Calculations with PET-OMAD-S in UPET, done one candidate at a time, are used to find which of 13 films with (10-10) faces has a surface energy of 3.278 J/m² within 0.100 J/m².

Below, the mean nearest-neighbour distance of each candidate is given as found in earlier calculations.

```
candidate,crystal structure,film,mean nearest-neighbour distance (Å)
Fe(10-10),hcp,8.5 Å,2.35
NaS(10-10),P-62m,17.6 Å,2.46
In6Sb5P(10-10),P-3m1,3.7 Å,2.90
CuAuSb2(10-10),P-3m1,7.4 Å,2.63
Mg5In(10-10),P-62m,19.2 Å,3.12
AlAs(10-10),wurtzite,10.4 Å,2.42
ZrTe(10-10),NiAs type,9.6 Å,2.81
Al3Cu(10-10),P-3m1,9.6 Å,2.54
Ta2NbC3(10-10),P-3m1,8.1 Å,2.09
TiS(10-10),NiAs type,8.3 Å,2.38
MnBe2(10-10),P6_3/mmc,10.7 Å,2.10
GaSb(10-10),wurtzite,11.4 Å,2.62
SrLi4P2(10-10),R-3m,6.1 Å,2.46
```

Earlier results for films with (10-10) faces show that those with a larger mean nearest-neighbour distance mostly have a lower surface energy. This guides the choice among the candidates.

Starting with SrLi4P2(10-10) gives 0.991 J/m². With the result too low, Ta2NbC3(10-10) is chosen for its smaller mean nearest-neighbour distance of 2.09 Å. It returns 3.641 J/m². Joining the two latest results by a straight line points to a mean nearest-neighbour distance of roughly 2.14 Å. MnBe2(10-10), with 2.10 Å, is nearest among those left and yields 3.336 J/m². The search ends here, since this crystal meets the target of 3.278 J/m².